Search for a given minimum direct gap in crystals that contain gold

Question: which of 10 crystals that contain gold has a minimum direct gap of 1.58 eV, within 0.10 eV? The minimum direct gap is calculated with HSE06 in VASP, one candidate at a time. The geometries used here were relaxed with PBE beforehand.

The mean atomic mass of each candidate is already known:

| candidate | mean atomic mass (u) |
|---|---|
| Na2YAuI6 (Fm-3m) | 109 |
| TaNbAu2S6 (Pmc2_1) | 86 |
| CsAu3O2 (P-3m1) | 126 |
| Na2YAuBr6 (Fm-3m) | 81 |
| CsAuBr3 (C2/m) | 114 |
| AlAuO2 (P6_3/mmc) | 64 |
| InAu7O4 (C2/m) | 130 |
| Li3AuO3 (P4_2/mnm) | 38 |
| Na2YAuF6 (Fm-3m) | 45 |
| AuCl (P6_3/mmc) | 116 |

Since a higher mean atomic mass has mostly meant a smaller minimum direct gap for crystals that contain gold in earlier results, the next candidate is picked by its mean atomic mass. Na2YAuBr6 comes first. Its minimum direct gap is 3.47 eV. This is too high. The next candidate should have a higher mean atomic mass. InAu7O4, at 130 u, gives 1.62 eV. This is the crystal that was wanted, and the search ends.